You vary the biaxial strain in the (001) plane for GeSn (zinc blende) until its longitudinal speed of sound comes to 4.028 km/s within 0.008 km/s. The calculations run in Quantum ESPRESSO with PBEsol. You can run the calculation only at -1.6, -0.8, 0, +0.8 and +1.6 %.

You start at 0 % and obtain 4.101 km/s.

That is too high, and one run does not show which way to go, so the second run uses -0.8 %. It gives 4.143 km/s.

A straight line through the two latest points meets the target at roughly +1.39 %. At +1.6 %, the nearest setting, the result is 4.030 km/s.

The value is within the tolerance, and the search ends after three runs.